Step by step: setting the Fermi velocity of AlAgTe2 (P-3m1) with the biaxial strain in the (0001) plane

Our goal is a Fermi velocity of 3.765 ×10⁵ m/s for AlAgTe2 (P-3m1), within 0.070 ×10⁵ m/s, and the setting we can change is the biaxial strain in the (0001) plane. We find it by running PW91 calculations in ABINIT. Before we look for an answer, keep in mind that calculations can only be run at a fixed set of settings, namely -1.5, 0, +1.5 and +3 %.

As a starting point we choose 0 %, and the calculation gives 4.841 ×10⁵ m/s.

We are too high so far. A single run does not show which way to go, so a second run at +3 % is needed. It gives 3.742 ×10⁵ m/s. That result lies within the tolerance, and we can stop here. The search took two runs.